### Finding the biaxial strain in the (001) plane that gives SiGe (zinc blende) a chosen strain normal to the plane

We ask at which biaxial strain in the (001) plane the strain normal to the plane of SiGe (zinc blende) reaches 1.2 %, within 0.1 %, and answer with Tersoff calculations in LAMMPS. The answer has to come from a fixed set of settings, because runs are possible only at -1.5, -0.75, +0.75 and +1.5 %.

Our first setting is +1.5 %. It gives -1.2 %. The value so far is too low. Since a crystal that is stretched in a plane usually gets thinner across it, we move to -0.75 %, which gives 0.6 %. We fit a straight line to the last two runs and read off about -1.50 %. The run at -1.5 %, nearest to that, gives 1.2 %. The result matches 1.2 % within the tolerance, which ends the search.